The question here is which biaxial strain in the (0001) plane gives SnS2 (CdI2 type) a maximum zone-centre phonon frequency without LO shift of 329 cm⁻¹, within 1 cm⁻¹. It is answered by a series of LDA calculations in VASP 6.6.1. Calculations are available only at the settings -1, -0.5, 0, +0.5 and +1 %.

The search begins at 0 %, where the result is 337 cm⁻¹. The first result exceeds the target. To learn which way the value changes, a second run is made at -1 %, and it yields 345 cm⁻¹. The last two results, joined by a straight line, point to about +1.00 %. Since the nearest available setting is +1 %, the next run is made there. It gives 329 cm⁻¹. Since this value is within the tolerance of the target value, no further runs are needed.